Calculations with MACE-MPA-0 in MACE were run to find the strain along [111] under uniaxial stress that brought the volume per atom of MnFe (CsCl type) to 10.83 Å³ within 0.03 Å³. No runs could be made outside the settings -3, -1.5, 0, +1.5 and +3 %.

The search started at 0 %, which gave 11.09 Å³.

The last result was too high. The next setting, −3 %, was chosen on the side indicated by the fact that stretching a crystal usually gives it more volume. It gave 10.77 Å³.

Since the results at −3 % and 0 % bracketed the target, the next run was at −1.5 %, between them. This gave 10.93 Å³.

Between the neighbouring settings −3 % and −1.5 % the result crossed 10.83 Å³, but no available setting came within the tolerance. The best result was 10.77 Å³, from −3 %. A linear estimate placed the crossing near −2.4 %.